## Finding a crystal with a given maximum zone-centre phonon frequency without LO shift among crystals that contain phosphorus

The question is this. Which of 10 crystals that contain phosphorus has a maximum zone-centre phonon frequency without LO shift of 273.85 cm⁻¹, within 3.00 cm⁻¹? The maximum zone-centre phonon frequency without LO shift is calculated for one candidate at a time, with PET-MAD-S 1.6 in UPET 0.3.1.

Each candidate's volume per atom is available from earlier calculations. These values appear in the table that follows.

| candidate | volume per atom (Å³) |
|---|---|
| TaWMo4P6 (Pmm2) | 14.7 |
| NaMgP (P6_3mc) | 24.9 |
| GaInP2 (R3m) | 23.0 |
| Al3GaIn2P6 (Cm) | 22.1 |
| AlInBiP (Pmm2) | 28.5 |
| Al3SbPN (P3m1) | 19.2 |
| Ca2PCl (P3m1) | 28.6 |
| BaLiP (P-6m2) | 25.4 |
| Nb2AsP (P-6m2) | 16.7 |
| Al4Sb3P (P-4m2) | 27.0 |

Earlier results for crystals that contain phosphorus show a pattern. Those with a larger volume per atom mostly have a lower maximum zone-centre phonon frequency without LO shift. This guides the choice of candidates.

The search starts with Al3SbPN, which gives 712.74 cm⁻¹.

The value is too high. A larger volume per atom is called for, so Ca2PCl comes next (28.6 Å³). The result is 273.13 cm⁻¹.

The result matches the target of 273.85 cm⁻¹. This crystal is the one sought.